At which biaxial strain in the (0001) plane does the density of states near the Fermi level of Bi2Se (P-3m1) come to 0.44 states/eV per atom, within 0.01 states/eV per atom? Runs with r2SCAN+D3(BJ) in the unnamed plane-wave code were made to find out. No runs were possible between or beyond the listed settings, which were -0.5, 0, +0.5 and +1 %.

The first run, at 0 %, gave 0.46 states/eV per atom.

Too high so far. One run alone could not show the direction, and a second was made at -0.5 %, with 0.44 states/eV per atom.

The value lay within the tolerance, which ended the search.